Calculations with PET-OMat-S in UPET are used to find the biaxial strain in the (001) plane at which Zn3CdSO3 (Pm) attains a volume per atom of 15.51 Å³, to within 0.02 Å³. Calculations are available only at the settings -0.75, 0, +0.75 and +1.5 %.

The search begins at 0 %, where the result is 15.63 Å³. Physical reasoning fixes the next step. The present value is too high, and stretching a crystal usually gives it more volume, so the search continues with -0.75 %, giving 15.50 Å³. This value lies within the tolerance of the target, so the search stops here. Between the calculated points, the exact target of 15.51 Å³ corresponds to roughly -0.692 %.